# Choice of biaxial strain in the (0001) plane for a required maximum zone-centre phonon frequency without LO shift in Se (P3_121)

Task: find the biaxial strain in the (0001) plane at which the maximum zone-centre phonon frequency without LO shift of Se (P3_121) reaches 201.81 cm⁻¹, within 0.40 cm⁻¹. Calculations use revPBE+D3(BJ) in CP2K 2026.2. We can run at -2.4, -1.2, 0, +1.2 and +2.4 % and at no other setting.

The first run is at 0 %. It gives 204.07 cm⁻¹.

Too high, and one point cannot show the trend. Second run at +2.4 %: 208.21 cm⁻¹.

The last two points, joined by a straight line, hit the target near -1.3 %. Next run: -1.2 %. Result: 202.05 cm⁻¹.

This falls within the tolerance, and the search is done.